**Strain along [0001] under uniaxial stress as a route to a target volume per atom in Ti3V2N5 (R-3m)**

The question is at which strain along [0001] under uniaxial stress the volume per atom of Ti3V2N5 (R-3m) reaches 9.296 Å³, within 0.007 Å³. Calculations with r2SCAN in VASP answer it. Calculations are available only at 0, +1, +2 and +3 %, so the answer must be chosen from these settings.

Starting at 0 % gives 9.167 Å³. Because stretching a crystal usually gives it more volume, a value that is too low calls for a move to +1 %. That setting gives 9.211 Å³. A straight line through the last two runs reaches the target near +2.9 %. The nearest available setting, +3 %, gives 9.298 Å³. This agrees with the target of 9.296 Å³ within the tolerance, so the search ends after three runs.

The following table summarizes every run in the sequence in which it was carried out.

| strain (%) | volume per atom (Å³) |
|---|---|
| 0 | 9.167 |
| 1 | 9.211 |
| 3 | 9.298 |